Search over biaxial strain in the (0001) plane for the target density of AlIn6Sb3As4 (R3m)

At which biaxial strain in the (0001) plane does the density of AlIn6Sb3As4 (R3m) reach 5.34 g/cm³, within 0.01 g/cm³? We answer this with PBEsol calculations in SIESTA. The available runs cover -2, -1, 0, +1 and +2 % and no other settings.

At −2 %, the first calculation yields 5.50 g/cm³.
The value so far is too high. Since stretching a crystal usually lowers its density, the search moves to 0 %, which gives 5.34 g/cm³.
This lies within the tolerance of the target, so the search ends here.